The transverse speed of sound of GaAlN2 (P3m1) is to be brought to 3.1 km/s, within 0.1 km/s, by choosing the share of Al replaced by In. Calculations use SevenNet-0+D3(BJ) in SevenNet. Only the settings 0, 33.3, 66.7 and 100 % are available for calculation.

A first calculation at 33.3 % gives 4.1 km/s. This value is too high. One run does not show which way to move, so a second run is made at 0 %. It gives 4.6 km/s.

The last two runs, joined by a straight line, point to about 100 %. The closest available setting, 100 %, gives 3.1 km/s. The deviation from 3.1 km/s is within the tolerance. In total, the search took three runs.

The table below summarizes the runs described above in their original sequence.

```
share replaced (%),transverse speed of sound (km/s)
33.3,4.1
0,4.6
100,3.1
```